Target: a volume per atom of 16.154 Å³ for Sr2VSbO6 (Pm), within 0.008 Å³. Setting varied: strain along [100] under uniaxial stress. Method: SevenNet-l3i5 in SevenNet. Keep in mind that the calculations are available at -2, -1, 0, +1 and +2 % and at no other settings.

We start at 0 %. This gives 16.239 Å³. The current value is too high, and stretching a crystal usually gives it more volume. This points to −2 % as the next setting. The run gives 16.152 Å³. That result is close enough to the target, and the search ends.